Question: which of 13 crystals of two elements reaches a minimum direct gap of 8.43 eV, within 0.20 eV? I answer it one calculation at a time, with mBEEF in VASP 6.6.1.

Earlier calculations give the volume per atom of each candidate:

| candidate | structure | volume per atom (Å³) |
|---|---|---|
| MgTe | P4_2/mnm | 35.22 |
| TiO2 | I4_1/amd | 11.39 |
| BeO | P4_2/mnm | 7.12 |
| CdSe | wurtzite | 29.33 |
| CdTe | wurtzite | 35.47 |
| Rb2Te | antifluorite | 52.82 |
| SiGe3 | P-4m2 | 21.80 |
| CdSe | zinc blende | 29.30 |
| Ga2O3 | R-3c | 9.77 |
| MoN2 | P6_3/mmc | 9.38 |
| Al4C3 | R-3m | 11.31 |
| Y2O3 | P-3m1 | 13.66 |
| AlN | rock salt | 8.12 |

Previous results for crystals of two elements link volume per atom and minimum direct gap. Those with a larger volume per atom mostly have a smaller minimum direct gap, and I choose on that basis. CdTe comes first. It gives 1.15 eV. That is below the target. Next is BeO, with a smaller volume per atom of 7.12 Å³. Result: 8.47 eV. This crystal fits, which ends the search.